Calculations with VASP 6.6.1 at the r2SCAN+D3(BJ) level are used to find the share of In replaced by Ga at which In4Te2SeS (Cm) has a volume per atom of 27.856 Å³ ± 0.300 Å³. The data set contains runs at 0, 25, 50, 75 and 100 % and at no other settings.

The search starts at 100 %, which gives 26.636 Å³. After the first run, at a boundary setting, the value fell short of the target. The search continues on the one remaining side with 50 %, which yields 29.217 Å³. From the last two points, a straight line predicts the target at about 76 %. Running at 75 %, the nearest available value, gives 28.061 Å³. That lies within the tolerance, so no further runs are made.